### Minimum direct gap of MgPb2TeSe2 (P-3m1) as a function of strain along [0001] under uniaxial stress

Using GPAW 26.7.0 with PBE, we search for the strain along [0001] under uniaxial stress that brings the minimum direct gap of MgPb2TeSe2 (P-3m1) to 0.802 eV within 0.005 eV. The accessible settings are restricted to 0, +0.8, +1.6 and +2.4 %.

The run at +1.6 % returns 0.868 eV. The result lies above the target. To find the direction, we calculate at 0 % and obtain 0.803 eV. This is within tolerance of the target, and no further runs are needed.